### Strain along [0001] under uniaxial stress and the Fermi velocity of NbB2 (P6/mmm)

The aim is to find the strain along [0001] under uniaxial stress at which the Fermi velocity of NbB2 (P6/mmm) reaches 8.146 ×10⁵ m/s, within 0.009 ×10⁵ m/s. Calculations with rev-vdW-DF2 in CP2K are used to answer this. Runs can be carried out at -1, -0.5, 0, +0.5 and +1 %, and at no other settings.

At 0 %, the initial calculation yields 8.188 ×10⁵ m/s. With the result above the target and no direction yet known, a second run at +1 % is needed. It gives 8.121 ×10⁵ m/s. A linear estimate based on the last two results gives about +0.63 %. At +0.5 %, the nearest available setting, the value is 8.165 ×10⁵ m/s. The target 8.146 ×10⁵ m/s falls between the results for +0.5 % and +1 %, which are adjacent settings. Both miss the tolerance. Closest: +0.5 %, at 8.165 ×10⁵ m/s. A straight line between the two results crosses the target near +0.72 %.